Matching a required change in volume per atom within a set of point defects in crystals that contain rubidium

Which of 8 point defects in crystals that contain rubidium reaches a change in volume per atom of 3.84 % within 0.20 %? I address this with SevenNet-l3i5 calculations in SevenNet 0.13.0, one candidate after another. For each candidate, earlier calculations provide the distance to the site's neighbours, which I list below.

| candidate | crystal structure | defect | mean distance to neighbours (Å) |
|---|---|---|---|
| RbNa2BO3 | Pmmn | 8.33% H | 1.30 |
| RbSn2P3O12 | R-3 | Bi-doped, cell of 36 atoms | 2.30 |
| RbKAl2Ge2O8 | P3 | 12.5% H | 1.89 |
| Rb2Sc2Bi2S | I4/mmm | Sb-doped, cell of 35 atoms | 3.10 |
| RbLuSe2 | R-3m | K-doped, cell of 28 atoms | 3.40 |
| Cs2RbF3 | Fmmm | Se-doped, −1.2% biaxial strain in the (110) plane, cell of 30 atoms | 3.28 |
| Rb | bcc | K-doped, cell of 32 atoms | 4.96 |
| CsRbCl2 | P4/mmm | Ba-doped, +2% biaxial strain in the (001) plane, cell of 32 atoms | 3.33 |

Earlier results for point defects in crystals that contain rubidium show that those with a larger distance to the site's neighbours mostly have a smaller change in volume per atom. I use this trend to guide the choice of the next candidate. For the first candidate, Ba-doped CsRbCl2, the calculation gives 0.22 %. The value lies below the target, so I select RbNa2BO3 with 8.33% H, with a smaller distance to the site's neighbours of 1.30 Å. I find 3.79 %. This crystal matches the target of 3.84 % within the tolerance, so it is the one I was looking for. The search took two runs.